# Finding the biaxial strain in the (11-20) plane at which SiC (P6_3mc) reaches a given volume per atom

Using the unnamed code and r2SCAN, we sought the biaxial strain in the (11-20) plane at which the volume per atom of SiC (P6_3mc) comes to 10.53 Å³, with a tolerance of 0.03 Å³. No setting other than 0, +1, +2 and +3 % can be run.

First result: 10.33 Å³, at 0 %.
Because stretching a crystal usually gives it more volume, a result that is too low points to +1 %. That run gives 10.51 Å³.
The result is within tolerance, which ends the search after two runs.